**Determination of the pressure at which AlP (zinc blende) attains a specified phonon-limited electron mobility at 300 K**

The phonon-limited electron mobility at 300 K of AlP (zinc blende) is to be brought to 637.7 cm²/(V s), within 6.0 cm²/(V s), by adjusting the pressure. Each run is a PBEsol calculation in Quantum ESPRESSO 7.5. For the mobility, the bands were fitted to HSE06 in VASP, and the electron–phonon couplings come from a GGA in Quantum ESPRESSO. Results can be obtained at 0, 2, 4, 6 and 8 GPa and at no other setting.

Starting at 6 GPa, one obtains 618.5 cm²/(V s). This is too low, and a single run cannot show which way to move, so a second run is made at 8 GPa. It gives 638.0 cm²/(V s). The result meets the target within the tolerance, and the search stops here, after two runs.